At what share of Te replaced by S does the lattice parameter a of PdTe2 (Pa-3) come to 6.2868 Å, within 0.0400 Å? To answer this, we carried out PBE calculations with VASP 6.6.1. Runs could be performed only at 0, 37.5, 62.5 and 100 %.

At 0 %, the first calculation yields 6.6866 Å.

Because the first run was made at an extreme setting and its value came out too high, the search can move in one direction only. With 62.5 %, the result is 6.2659 Å.

The result falls within the tolerance, which completes the search after two runs.

By interpolation between the runs, the exact value of 6.2868 Å corresponds to about 59.4 %.